## Pressure of TiC (rock salt) as a function of biaxial strain in the plane normal to [001]

At which biaxial strain in the plane normal to [001] does the pressure of TiC (rock salt) equal 3.2 GPa, within 0.3 GPa? PBE calculations in the unnamed code are used to answer this. Runs are available at -1.24, -0.84, -0.68 and +4.98 % and at no intermediate or further settings.

Starting at -1.24 %, the calculated value is 5.1 GPa. It is known that stretching a crystal lowers the pressure in it. With the current value too high, this points to -0.68 % as the next setting. The run gave 2.7 GPa.

From the last two runs, a linear estimate gives roughly -0.80 %. The next run is therefore at -0.84 %, the nearest possible setting, and gives 3.4 GPa. This is sufficiently close to the target of 3.2 GPa, so the search ends after three runs.